## Searching among crystals that contain aluminium for a prescribed formation energy

The question is which of 8 crystals that contain aluminium has a formation energy of −0.546 eV/atom, to within 0.090 eV/atom. The formation energy is calculated for one candidate at a time with the unnamed plane-wave code at the HSE06 level.

Previous calculations provide the mean nearest-neighbour distance for all of the candidates. These values are given below.

```
candidate      structure  mean nearest-neighbour distance (Å)
Al5InSb6            C222                               2.6838
Ba2Al3InO8            P3                               1.9240
Al3Ni2Ru           P-3m1                               2.4997
Al3NiAg2          P4/mmm                               2.6448
Ca2AlRuO6          Fm-3m                               2.0340
Al2Ga2GeSb2Te         C2                               2.5425
AlCu7             I4/mmm                               2.5669
Zr2AlN              R-3m                               2.4380
```

For crystals that contain aluminium, previous results indicate that the formation energy tends to be higher when the mean nearest-neighbour distance is larger. This tendency informs which candidate is tried. The calculation for Al2Ga2GeSb2Te, the first candidate, yields −0.262 eV/atom. This is too high, so a crystal with a smaller mean nearest-neighbour distance is taken next: Zr2AlN, whose mean nearest-neighbour distance is 2.4380 Å. It gives −1.142 eV/atom. The two most recent results, taken as lying on a straight line, indicate a mean nearest-neighbour distance of approximately 2.5088 Å. Al3Ni2Ru, with 2.4997 Å, is closest to this and yields −0.765 eV/atom. The search therefore closes here. For the wanted crystal, the evidence gathered thus far and the guiding rule indicate a mean nearest-neighbour distance somewhere between 2.4997 Å and 2.5425 Å, and no remaining candidate has one in that interval. The nearest value obtained was −0.765 eV/atom, for Al3Ni2Ru.